Determination of the volume per atom required for a target pressure in Se (diamond)

The aim was to identify the volume per atom at which Se (diamond) has a pressure of 5.8 GPa, within 0.4 GPa. To this end, LDA calculations were carried out with VASP. The search is limited to the values 17.121, 26.25, 26.988, 26.996, 28.161, 30.508, 30.535 and 32.855 Å³, at which calculations can be performed.

The search was started at 26.996 Å³, where 4.8 GPa was found. The value obtained so far was too low. Since a smaller volume means a higher pressure, the search moved to 26.988 Å³, which gave 4.9 GPa. The result moved toward the target without reaching it. A run at 26.25 Å³, further in the same direction, gave 6.8 GPa. Although the target of 5.8 GPa is bracketed by the results for the neighbouring settings 26.25 Å³ and 26.988 Å³, both deviate from it by more than the tolerance. The best agreement is found for 26.988 Å³, with 4.9 GPa. By linear interpolation, the target would be reached at roughly 26.638 Å³.